## Selecting a candidate by minimum direct gap from sheets that contain boron

This memo reports a search among 11 sheets that contain boron for one with a minimum direct gap of 1.4 eV, to within 0.1 eV. Candidates are calculated one after another with rev-vdW-DF2 using VASP.

For each candidate, the mean nearest-neighbour distance is already known from earlier calculations:

| candidate | form | mean nearest-neighbour distance (Å) |
|---|---|---|
| B2O3 | single layer | 1.37 |
| BP | turned 180°, B over B | 1.85 |
| BSb | single layer | 2.16 |
| BAs | 4 layers | 1.96 |
| InB2N3 | single layer | 1.57 |
| B3P2N | single layer | 1.60 |
| AlB5N6 | single layer | 1.49 |
| B2SeC | 2 layers | 1.74 |
| BN | parallel, N over N | 1.45 |
| AlBCO | 2 layers | 1.71 |
| B2AsN | 2 layers | 1.60 |

Among sheets that contain boron, a larger mean nearest-neighbour distance has mostly gone with a smaller minimum direct gap in earlier results, and the search uses this as a guide.

A first calculation for B2O3 returns 5.9 eV. With the result too high, the search moves to BAs, whose mean nearest-neighbour distance is 1.96 Å, a larger value. It yields 0.5 eV. Drawing a straight line through the last two points places the target near a mean nearest-neighbour distance of 1.86 Å. BP (1.85 Å) is nearest among those left and gives 0.4 eV. Contrary to the trend, BP moves the result away from the target. The search proceeds with mean nearest-neighbour distance as a rough guide only. With the result too low, the search moves to AlBCO, whose mean nearest-neighbour distance is 1.71 Å, a smaller value. It yields 1.3 eV. AlBCO meets the target with 1.3 eV, after four runs.